For Hf2P3I3 (Pm), the aim is to find the biaxial strain in the (001) plane at which the volume per atom comes to 30.0 Å³ within 0.1 Å³. Calculations with rev-vdW-DF2, carried out in CP2K 2026.2, settle the matter. The search is confined to the settings -2, -1, 0, +1 and +2 %, since these are the only ones at which a run can be made.

The search opens with a run at 0 %, which gives 30.3 Å³.

It is known that stretching a crystal usually gives it more volume. With the current value too high, this fixes the side on which the search must continue, and the run with -2 % returned 29.5 Å³.

Drawing a straight line through the last two points, one expects the target near -0.8 %. The run at -1 %, the nearest setting to this, yields 29.9 Å³.

This meets the target 30.0 Å³ within the tolerance, which concludes the search after three runs.